### Picking one of the crystals that contain zinc by its band gap

The question here is which of 14 crystals that contain zinc has a band gap of 6.149 eV, within 0.200 eV, where the band gap is calculated with PBE0@PBE in GPAW one candidate at a time. Structure relaxation was done separately with PBEsol before the calculations shown here. Below, each candidate is shown with its mean atomic mass, known beforehand.

| candidate | mean atomic mass (u) |
|---|---|
| MgZn3Se4 (Pm) | 67.0 |
| Na4MgZn3As4 (I-42m) | 51.0 |
| Mg2ZnHgTe4 (Cm) | 103.1 |
| Zn2PI (R3m) | 72.2 |
| Zn3N2O8 (P2_1/c) | 27.1 |
| MgZnAl4O8 (F-43m) | 23.3 |
| MgZn2O3 (Cm) | 33.8 |
| MgZn6CdO8 (Cm) | 41.1 |
| MgZnO2 (Pmmm) | 30.4 |
| ZnBeSe2 (R3m) | 58.1 |
| HfZn2GeO6 (R3) | 47.8 |
| ZnHgSeS (R3m) | 94.3 |
| Zn3CdTe2S2 (Amm2) | 78.5 |
| K4ZnP2 (R-3m) | 40.5 |

To pick candidates, we rely on what earlier results for crystals that contain zinc show: those with a higher mean atomic mass mostly have a smaller band gap.

1. Starting with ZnHgSeS, the band gap is 1.901 eV.
2. Below target. A candidate with a lower mean atomic mass is taken: MgZn2O3, mean atomic mass = 33.8 u, giving 3.926 eV.
3. Below target. The next choice is MgZnAl4O8, with a lower mean atomic mass of 23.3 u. Its result is 7.117 eV.
4. A straight line through the last two results puts the target at a mean atomic mass of about 26.5 u. Of the remaining candidates, Zn3N2O8 comes nearest with 27.1 u, and it gives 5.920 eV.

The search ends here without a match. Going by the results so far and the rule that guided the search, the crystal we are after should have a mean atomic mass between 23.3 u and 27.1 u, but none of the candidates we have not yet tried falls in that range. The closest result came from Zn3N2O8, at 5.920 eV.